Using the biaxial strain in the (0001) plane to bring the mean nearest-neighbour distance of Si2Ge3 (R3m) to a chosen value

We wanted to find the biaxial strain in the (0001) plane at which Si2Ge3 (R3m) had a mean nearest-neighbour distance of 2.3962 Å, give or take 0.0010 Å. For that we ran PET-OMAD-S in UPET. Only the settings -2.4, -1.6, -0.8 and 0 % are admissible for the calculations.

At -1.6 %, the starting point, the calculation gave 2.3812 Å. At this point the value was too low. We knew that stretching a crystal usually moves its atoms apart, so we moved to 0 %, which gave 2.3968 Å. That was within the tolerance, so we stopped there. Between the runs, an interpolation put exactly 2.3962 Å at roughly -0.062 %.